# Screening crystals of three elements for a given electronic permittivity

The question is which of 13 crystals of three elements has an electronic permittivity within 0.2 of 6.1. Calculations with PBEsol in Quantum ESPRESSO are made for one candidate after another. The crystal structures had been relaxed with PBE before these calculations. Earlier calculations provide the band gap of the candidates. The following table summarises them.

```
candidate         band gap (eV)
Rb2GeF6 (Fm-3m)            5.90
HfSiO4 (F-43m)             4.85
B4PN3 (P-43m)              1.59
HfTiO4 (F-43m)             4.02
Mg2TeSe (P-4m2)            1.82
BaTiO3 (Amm2)              2.34
PbTiO3 (Amm2)              2.15
Cs3BrCl2 (P-3m1)           4.53
ZrSiO4 (F-43m)             5.01
ZrSiO4 (I-4m2)             3.29
TiSiO4 (F-43m)             4.04
Na3LiF4 (Pm-3m)            6.29
ZrTiO4 (I-4m2)             2.19
```

For crystals of three elements, earlier results link band gap and electronic permittivity. Those with a larger band gap mostly have a lower electronic permittivity. This relation guides the choice.

The search starts with ZrSiO4 (F-43m), which gives 2.3.

Since the result is too low, Mg2TeSe is chosen next for its smaller band gap of 1.82 eV. It yields 5.3.

A result that is too low calls for a smaller band gap. The candidate B4PN3 has 1.59 eV. It yields 6.2.

The result meets the target of 6.1 within the tolerance. This crystal is the one sought, and the search ends after three runs.